Using PBEsol in VASP, we compute the maximum zone-centre phonon frequency without LO shift of 15 crystals that contain barium one by one until a candidate reaches 147.8 cm⁻¹ within 30.0 cm⁻¹. Earlier calculations give the following values of bulk modulus for the candidates.

```
candidate	structure	bulk modulus (GPa)
BaInAuAs2	P3m1	52.56
BaSrHfGeO6	F-43m	179.59
BaNaVF6	P312	51.74
KBa2BrO6	Fm-3m	87.38
BaLi4Se2I2	P4/mmm	23.46
BaAgAs	P-6m2	52.85
BaLiBi	P-6m2	28.70
BaNa2	P6_3/mmc	9.12
Ba2YNbO6	Fm-3m	148.52
BaPb2S3	P-3m1	55.04
Ba2ZrPbO6	I4/m	138.93
BaICl	P4/nmm	29.18
BaPbO2	R-3m	44.41
BaSrF4	P4/mmm	66.61
Ba2YTaO6	Fm-3m	150.36
```

We select candidates using earlier results for crystals that contain barium, in which a higher bulk modulus mostly accompanies a higher maximum zone-centre phonon frequency without LO shift.

The first candidate is BaPbO2, whose maximum zone-centre phonon frequency without LO shift comes out at 496.7 cm⁻¹.

The value exceeds the target. We therefore choose BaNa2, whose bulk modulus is lower at 9.12 GPa, and obtain 158.6 cm⁻¹.

The crystal thus meets the target of 147.8 cm⁻¹, and no further candidate is needed.